A target band gap among crystals of two elements

Calculations with RPBE in VASP 6.6.1 search 11 crystals of two elements for a band gap of 1.16 eV, within 0.10 eV. One candidate is calculated at a time.

The mean atomic mass of each candidate is already known. It is listed below.

```
candidate,mean atomic mass (u)
CdS (wurtzite),72.23
SrO (rock salt),51.81
AlAs (zinc blende),50.95
MgS (rock salt),28.18
Be2C (antifluorite),10.01
TiSi2 (Immm),34.68
AlP (zinc blende),28.98
HgS (zinc blende),116.33
CdSe (zinc blende),95.69
SiO2 (I4_122),20.03
AgRh (WC type),105.39
```

For crystals of two elements, earlier results link a higher mean atomic mass with a smaller band gap in most cases. The choice of the next candidate followed this rule.

The first calculation, for HgS, gives 0.00 eV. This falls short of the target. CdSe is chosen next, since its mean atomic mass of 95.69 u is lower. The result is 0.57 eV. By a linear estimate, the target lies at a mean atomic mass of about 74.33 u. The nearest candidate left is CdS (72.23 u). It gives 1.20 eV. This is the crystal that was looked for. No further crystals were checked.